### Choosing one of the crystals that contain gallium by its band gap

My aim was to find a crystal among 13 crystals that contain gallium with a band gap of 1.096 eV, allowing a deviation of 0.070 eV. Each candidate was calculated separately with r2SCAN in VASP 6.6.1. Before these calculations, I had relaxed the crystal structures with LDA. I started from the known mean atomic mass of the candidates, listed below.

```
candidate	structure	mean atomic mass (u)
CrGa4Fe2WGe4	I-42m	76
GaCuO2	P3m1	41
Ga5SbAs2P2	R3m	68
GaInP2	P3m1	62
Ga3In2AuBi6	P3m1	157
Ga2InAs3	Imm2	80
Ga3In2AuAs6	P3m1	90
Ga2Cd3GeO8	Cm	48
Sc2Al6Ga3InP12	P1	39
Al7GaAs8	Pm	54
Ga3In2AuSb6	P3m1	114
YScGa10Co2	Pmmm	68
Al3Ga3Sb5As	Cm	81
```

Among crystals that contain gallium, a higher mean atomic mass mostly goes with a smaller band gap, according to earlier results. This helped me decide which candidate to try.

The search started with Ga3In2AuSb6, whose band gap turned out to be 0.000 eV.

This was too low, so I chose a crystal with a lower mean atomic mass next: GaInP2, whose mean atomic mass is 62 u. It gave 1.120 eV.

This crystal matches the target of 1.096 eV within the tolerance, which ended my search.